The aim is to find the thickness of a film with (100) faces at which ZrHfN2 (Pmmn) has a mean nearest-neighbour distance of 2.1296 Å, to within 0.0040 Å. Calculations were performed with PBEsol using Quantum ESPRESSO 7.5. Results exist for the settings 4.7, 6.3, 7.9 and 9.4 Å only. Intermediate settings were not computed.

The search begins at 4.7 Å, where the result is 2.0961 Å.

A value that is too low at the outermost setting leaves only one direction open. This was the outcome of the first run, and the search continued with 7.9 Å, which gave 2.1527 Å.

Between 4.7 Å and 7.9 Å the result passes the target. The intermediate setting 6.3 Å is therefore tried, giving 2.1270 Å.

This is within the tolerance, and the search ends here.

For reference, every run described above is collected in the table below, in chronological order.

| thickness (Å) | mean nearest-neighbour distance (Å) |
|---|---|
| 4.7 | 2.0961 |
| 7.9 | 2.1527 |
| 6.3 | 2.1270 |